## Finding the pressure that gives ScInO3 (R32) a chosen band gap

At what pressure does the band gap of ScInO3 (R32) reach 3.02 eV, to within 0.01 eV? We answer this with calculations using PBEsol in GPAW 26.7.0. The choice is restricted to 0, 2, 4, 6 and 8 GPa, since these are the only settings at which a run can be made.

The search opens with a run at 0 GPa, which gives 2.89 eV.
Starting at an end of the range gave a value that was too low. That leaves a single direction to search in, and the next choice is 2 GPa. It yields 2.94 eV.
By a straight-line estimate from the two latest runs, we need about 5.2 GPa. The closest setting is 6 GPa, which gives 3.02 eV.
The search is finished, since this value is close enough to 3.02 eV. It took three runs.